## Searching strontium-doped crystals for a chosen substitution energy

This search goes through 12 strontium-doped crystals to find one with a substitution energy of 1.881 eV, within 0.080 eV. Candidates are calculated one by one with MACE-MPA-0, using MACE 0.3.16.

The following table gives the change in volume per atom of the candidates, taken from earlier calculations.

| candidate | crystal structure | defect | change in volume (%) |
|---|---|---|---|
| Ba2ZrO4 | I4/mmm | Sr-doped, cell of 35 atoms | -0.821 |
| YP5 | P2_1/m | Sr-doped, cell of 36 atoms | 1.625 |
| LaIrSi3 | I4mm | Sr-doped, cell of 25 atoms | 0.051 |
| LaNbO4 | I4_1/a | Sr-doped, cell of 24 atoms | 1.687 |
| LaCeFe2Si2 | P4mm | Sr-doped, cell of 24 atoms | 1.212 |
| BaPtP | P2_13 | Sr-doped, cell of 24 atoms | -0.756 |
| KZnP | P6_3/mmc | Sr-doped, −1% biaxial strain in the (0001) plane, cell of 24 atoms | -2.222 |
| Ba2HfTiO6 | Fm-3m | Sr-doped, cell of 40 atoms | -0.678 |
| K | bcc | Sr-doped, cell of 32 atoms | -1.277 |
| Th5Bi3 | P6_3/mcm | Sr-doped, cell of 32 atoms | 0.414 |
| Y3TaO7 | Cmcm | Sr-doped, cell of 44 atoms | 1.607 |
| La5Pb3 | P6_3/mcm | Sr-doped, cell of 32 atoms | 0.608 |

Earlier results for strontium-doped crystals show that those with a larger change in volume per atom mostly have a higher substitution energy. This rule guides the choice of the next candidate.

Candidate 1 is Sr-doped Ba2HfTiO6, with a calculated substitution energy of -0.128 eV. Too low. Following the rule of thumb, we pick Sr-doped LaNbO4, with a larger change in volume per atom of 1.687 %. The result is 2.856 eV. Linear estimate from the last two results: change in volume per atom about 0.914 %. The nearest remaining candidate, Sr-doped LaCeFe2Si2 at 1.212 %, gives 0.875 eV. From the last two results, a straight line points to a change in volume per atom near 1.453 %. Sr-doped Y3TaO7 is nearest among those left, with 1.607 %, and gives 1.870 eV. This matches the target of 1.881 eV within the tolerance, so this crystal is the one we are looking for.